Of 14 point defects in crystals that contain phosphorus, the one whose change in volume per atom equals 1.2 % to within 0.2 % is to be identified. Calculations are done singly, with PBE using ABINIT 10.8.3. The table below lists the distance to the site's neighbours of the candidates, taken from previous calculations.

| candidate | crystal structure | defect | mean distance to neighbours (Å) |
|---|---|---|---|
| TaWMo2P4 | Pmm2 | 25% As, −0.8% biaxial strain in the (001) plane | 2.556 |
| AlGa5P2N4 | Cm | 25% C | 2.039 |
| AlGa2B2P5 | R3m | Sn-doped, cell of 30 atoms | 2.510 |
| GaAlP2 | R3m | 14.3% Si | 2.304 |
| Ga2PN | P3m1 | 25% Si | 1.750 |
| Al3Ga3AsP5 | Pmm2 | Sn-doped, cell of 24 atoms | 2.621 |
| Al2Ga4PN5 | P3m1 | 20% O | 1.989 |
| LiHgP | R3m | 25% Se, +3% biaxial strain in the (111) plane | 2.828 |
| AlB2SbP2 | P3m1 | Ge-doped, cell of 24 atoms | 2.113 |
| In4SbAsP2 | R3m | 25% Sn | 2.719 |
| In2SbP | P-4m2 | 25% Sn | 2.775 |
| GaInSbP | P3m1 | 25% Si, −2.4% biaxial strain in the (0001) plane | 2.507 |
| AlGa3As2P2 | Pm | 16.7% Si, +1.6% biaxial strain in the (001) plane | 2.350 |
| AlGa2PN2 | Cm | 25% Zn | 2.158 |

For point defects in crystals that contain phosphorus, previous results indicate that the change in volume per atom is mostly larger when the distance to the site's neighbours is larger. This is used to order the candidates.

Starting with AlGa3As2P2 with 16.7% Si, the result was −1.0 %.

The result falls short of the target. The next candidate is therefore In4SbAsP2 with 25% Sn, whose distance to the site's neighbours is larger at 2.719 Å. Its result was 2.7 %.

A linear estimate from the last two results placed the target at a distance to the site's neighbours of about 2.569 Å. The nearest candidate left was TaWMo2P4 with 25% As (2.556 Å), which gave 2.2 %.

As the value is too high, the search moved to a smaller distance to the site's neighbours, choosing GaInSbP with 25% Si (2.507 Å). The calculation gave 1.2 %.

The result matches the target of 1.2 %, so this is the crystal that was looked for. The search took four runs.